We look for the biaxial strain in the (001) plane at which TaNbAs2 (Imm2) has a volume per atom of 17.856 Å³, within 0.020 Å³, using optB88-vdW calculations in SIESTA 5.4.2. Calculations are available only at the following settings: -1, -0.5, 0, +0.5 and +1 %.

At 0 %, the result is 17.953 Å³. The value so far is too high. Since stretching a crystal usually gives it more volume, the next run moves to -0.5 %, which gives 17.861 Å³. The result is close enough to the target of 17.856 Å³, and the search stops here.